### Which thickness of a film with (11-20) faces sets the ionisation energy of BP (wurtzite) to a given value

Calculations with PBEsol in GPAW were used to find the thickness of a film with (11-20) faces at which the ionisation energy of BP (wurtzite) is 5.657 eV, within 0.030 eV. Structures were not relaxed at this level but taken from a PBE relaxation. Only 4.8, 8, 11.2 and 14.4 Å can be run, and nothing in between.

The initial calculation at 4.8 Å gives 5.764 eV. Result of the first run is too high, and it was taken at the outermost setting. The search therefore continues on the only side left, with 8 Å, giving 5.662 eV. The target was 5.657 eV, and this result is within the tolerance, which ends the search.